At which biaxial strain in the (001) plane does the volume per atom of NiIrGe2 (P2_1/c) come to 14.55 Å³, within 0.02 Å³? We settle this by calculations with PET-OMat-S in UPET. Calculations are available only at the following settings: -2.25, -1.5, -0.75 and 0 %.

The search opens with a run at 0 %, which gives 14.78 Å³.

The value so far is too high. Since stretching a crystal usually gives it more volume, the next setting to try is -1.5 %, which gives 14.54 Å³.

That is close enough to the target of 14.55 Å³, and the search stops.